**Adjusting share of Lu replaced by In in LuAlO3 (R3c) until the lattice parameter c matches the target**

I am searching for the share of Lu replaced by In that brings the lattice parameter c of LuAlO3 (R3c) to 13.22 Å, within 0.02 Å. Each run is a PBEsol calculation in VASP. Runs are possible at 25, 50, 75 and 100 % and at no other setting.

Starting at 25 %, I get 12.90 Å. My starting point was already at the end of the range, and the result there was too low. That leaves only one direction to go, so the next run was 75 %, which gave 13.21 Å. This is within tolerance, so the search ends after two runs.